The search is for a crystal among 16 crystals that contain tellurium whose band gap is 1.044 eV, within 0.080 eV. Candidates are calculated one at a time with r2SCAN in the unnamed code.

Previous calculations provide the formation energy for all candidates.

```
candidate,structure,formation energy (eV/atom)
Cu2HgSiTeSeS2,Cm,-0.353
BeSnPb2Te4,P2/m,-0.203
Zn3TeS2,P3m1,-0.779
Ca2MgTe3,Cc,-1.435
Cu2HgSnTeSeS2,Cm,-0.306
Mg2CdHg2Te5,C222_1,-0.607
Cd3TeSeS,Cm,-0.697
Pd4TeSe7,R3,-0.282
Mg2CdWTe6,Imm2,-0.171
SnPb6Te7,R-3m,-0.475
Hg6Te3Se2S,P3m1,-0.192
HgZnTe2,R3m,-0.359
Cd2Pb3Te3Se2,Cm,-0.467
Li8Te3O,Pm-3m,-1.205
Zn2Hg2TeSe2S,P3m1,-0.459
LiCuHgPbTe4,I-4,-0.340
```

Previous results for crystals that contain tellurium show formation energy and band gap mostly moving in opposite directions, those with a higher formation energy having a smaller band gap. This guides the selection. The search starts with Hg6Te3Se2S, which gives 0.000 eV. Too low a result calls for a lower formation energy. The choice falls on Mg2CdHg2Te5, whose formation energy is −0.607 eV/atom, and it gives 1.021 eV. The result agrees with 1.044 eV within the tolerance, which identifies this crystal as the one sought.